**Crystals of space group R3m: locating a target maximum zone-centre phonon frequency without LO shift**

Which of 11 crystals of space group R3m has a maximum zone-centre phonon frequency without LO shift of 563.7 cm⁻¹, within 10.0 cm⁻¹? Candidates are calculated one after another with SevenNet-l3i5 in SevenNet 0.13.0. Each candidate's bulk modulus, taken from earlier calculations, is shown in the following table.

```
candidate	bulk modulus (GPa)
CoCuSi2As2	133
CdPbSeS	47
Sn4TeS7	32
CdSnSb2	35
Ga2In2SbAs3	47
Li4CuAgSb2	48
Al3BSb3As	59
HfWSiC	191
Al2Cu2Pt	149
Hf7NbC4	137
Zn3CdSe3S	56
```

Earlier results for crystals of space group R3m show that those with a higher bulk modulus mostly have a higher maximum zone-centre phonon frequency without LO shift. This guides the choice among the candidates. The first candidate is CdSnSb2, with a maximum zone-centre phonon frequency without LO shift of 174.4 cm⁻¹. With the result too low, HfWSiC is chosen for its higher bulk modulus of 191 GPa. It returns 562.2 cm⁻¹. The search ends here, since this crystal meets the target of 563.7 cm⁻¹.